### Pressure as a control on the lattice parameter c of Sb2TeS2 (I4/mmm)

This search looks for the pressure that brings the lattice parameter c of Sb2TeS2 (I4/mmm) to 12.49 Å within 0.03 Å. All runs use r2SCAN in VASP. Runs are possible at 0, 1.5, 3, 4.5 and 6 GPa only, so the answer has to be one of these settings.

The first run, at 3 GPa, gives 12.35 Å. So far the result is too low, and because pressure usually shortens the lattice parameters, the search moves to 1.5 GPa. There the calculation gives 12.49 Å. This is within the tolerance, and the search ends after two runs.